**A search over crystals of space group C2/m for a chosen effective hole mass**

Which of 13 crystals of space group C2/m has an effective hole mass of 1.482 mₑ, give or take 0.040 mₑ? To answer this, we calculate the effective hole mass of one candidate after another, using PBEsol in the unnamed code. For every candidate the band gap is known from earlier calculations, and the table below summarises these values.

```
candidate    band gap (eV)
Mg2TaN3               1.11
RuOs3P8               0.72
Tl2CuAuO2             0.70
CaMg2Hg3O6            2.09
LiNbO3                3.66
Y2ScInN4              0.88
Y3Sc2InN6             0.60
Cs6RbKI4Br4           3.80
SiGe3O8               2.25
GeSn3O8               0.92
Y2Si2S7               1.32
Ca3ZrHf2N6            0.37
Ca2MgHg3O6            2.26
```

The choice of candidates is guided by earlier results for crystals of space group C2/m, in which a larger band gap mostly comes with a larger effective hole mass.

As a first candidate we take Y2ScInN4, which gives 0.682 mₑ.

That falls short of the target, so we move to Ca2MgHg3O6, which has a larger band gap of 2.26 eV. The calculation gives 1.232 mₑ.

The result lies below the target. Following the rule of thumb, we pick a crystal whose band gap is larger, namely LiNbO3 (3.66 eV), and obtain 1.484 mₑ.

This matches the target of 1.482 mₑ, so the search stops after three runs.